**Crystals of space group Pmm2: search for a set density**

This search looked for a crystal among 10 crystals of space group Pmm2 whose density came to 6.61 g/cm³ within 0.10 g/cm³, calculating each candidate in turn with PBE in VASP.

The candidates and their known values of mean atomic mass were as follows.

| candidate | mean atomic mass (u) |
|---|---|
| B4As3N | 35.25 |
| Si3C2 | 21.66 |
| Zr2AlSe4 | 75.04 |
| InSb | 118.29 |
| Ga4P3N | 48.23 |
| Ti2B3 | 25.63 |
| In3Sb2As | 110.48 |
| Tm3BF | 107.32 |
| Zr2S5 | 48.96 |
| AlBSb3P2 | 66.43 |

For crystals of space group Pmm2, earlier results showed that the density was mostly higher where the mean atomic mass was higher. The search made use of this.

Calculation began with Zr2S5, whose density came out at 2.74 g/cm³.

This was too low, so a crystal with a higher mean atomic mass came next: InSb, with 118.29 u. It gave 6.68 g/cm³.

The result matched the target of 6.61 g/cm³ within the tolerance, so this crystal was the one sought.